The task is to find the pressure at which LaAlGe (I4_1md) has a density of 5.71 g/cm³, within 0.01 g/cm³. Each trial is an r2SCAN calculation in the unnamed code. The calculations can be carried out only at the following settings: 0, 0.5, 1 and 1.5 GPa.

At 0 GPa the calculation gives 5.60 g/cm³. It is known that pressure raises the density. With the present result too low, that points us towards 0.5 GPa, and the calculation there gives 5.64 g/cm³.

From a linear estimate, about 1.38 GPa should hit the target. The closest available setting is 1.5 GPa, and its result is 5.71 g/cm³. This is within the tolerance, so the search stops here.